The volume per atom of crystals that contain vanadium and the search for a target value

A volume per atom of 9.0 Å³, within 0.7 Å³, is the target. The 12 candidates are crystals that contain vanadium, and each is calculated individually with PET-OMAD-S in UPET. For all candidates, the mean atomic mass is known in advance. It is listed in the following table.

| candidate | mean atomic mass (u) |
|---|---|
| HfTi2V3N6 (C2/m) | 43 |
| LuVO4 (I4_1/amd) | 48 |
| V2Se5 (I4/mmm) | 71 |
| HfV3C4 (Pm-3m) | 47 |
| VW (Fd-3m) | 117 |
| YVSe4 (I4_1/amd) | 76 |
| Zr2VC3 (P-3m1) | 45 |
| Ta4V6SiGe (P-3m1) | 94 |
| Hf2VCN2 (P3m1) | 75 |
| Hf7VSi8 (Pmmm) | 95 |
| Ti3VSi3Ge (Pm) | 44 |
| TaNb4VN6 (Amm2) | 57 |

Within crystals that contain vanadium, earlier results show a trend. Those whose mean atomic mass is higher mostly have a volume per atom that is larger. This trend guides which candidate is taken next.

The first candidate, Ti3VSi3Ge, gives 14.2 Å³.

Since the result lies above the target, a crystal with a lower mean atomic mass is taken next: HfTi2V3N6, at 43 u, which gives 9.2 Å³.

This crystal is therefore the one that was sought.